The problem is to find which of 11 crystals that contain hafnium has a bulk modulus of 145 GPa, within 4 GPa. The bulk modulus is calculated with PET-OMat-S in UPET, for one candidate at a time.

The mean nearest-neighbour distance of each candidate is known from earlier calculations and is listed in the following table.

| candidate | structure | mean nearest-neighbour distance (Å) |
|---|---|---|
| Hf2Ti3B2C3 | Cm | 2.21 |
| Zr3HfCu2 | P2/m | 2.83 |
| HfNb3Si4 | Pm | 2.54 |
| HfTi2C3 | P-3m1 | 2.21 |
| Hf2PdPtSiGe | Pmm2 | 2.63 |
| Hf2NiPtSn2 | R3m | 2.67 |
| ZrHfPd6 | P4/mmm | 2.83 |
| Hf2Ta3N5 | R-3m | 2.23 |
| HfSiGe2O8 | Cmm2 | 1.87 |
| Zr2Hf2C3N | R-3m | 2.30 |
| Zr4Hf3N7 | C2/m | 2.26 |

Earlier results for crystals that contain hafnium show that those with a larger mean nearest-neighbour distance mostly have a lower bulk modulus. This guides the choice of the next candidate. The search starts at Zr3HfCu2, whose calculated bulk modulus is 105 GPa. As the result is too low, we proceed to Hf2PdPtSiGe, whose mean nearest-neighbour distance of 2.63 Å is smaller. The calculation gives 147 GPa. This meets the requirement, and the search is complete after two runs.